We want to know at which pressure the effective electron mass of MoTeSe (P6_3mc) reaches 0.463 mₑ, within 0.006 mₑ. We answer this with LDA calculations in FLEUR. The atomic positions and cell shapes had already been relaxed with rev-vdW-DF2, not with the method used for these calculations. Runs are available at 0, 2, 4 and 8 GPa and at no other settings.

Starting at 0 GPa, we get a result of 0.530 mₑ.

With the first run at a limit of the range and its value too high, the remaining choices all lie on one side. The run at 4 GPa yields 0.462 mₑ. That is within the tolerance, and the search stops here, after two runs in total.